## Pressure as a control parameter for the minimum direct gap of Si2GeN4 (P2_1/m)

At which pressure does the minimum direct gap of Si2GeN4 (P2_1/m) reach 4.307 eV, within 0.030 eV? This section answers the question with PBEsol calculations in GPAW. Calculations are available only at 0, 5, 10 and 15 GPa.

The initial run is made at 10 GPa and gives 4.190 eV. The result lies below the target. To find out which way to move, a second run is made at 5 GPa, giving 4.032 eV.

From a linear estimate through the last two points, the target lies at about 13.7 GPa. The next run therefore uses 15 GPa and gives 4.322 eV. This satisfies the tolerance around the target 4.307 eV, and the search concludes after three runs.

For reference, the runs described above are listed below in the sequence in which they were made.

```
pressure (GPa)  minimum direct gap (eV)
10                                4.190
5                                 4.032
15                                4.322
```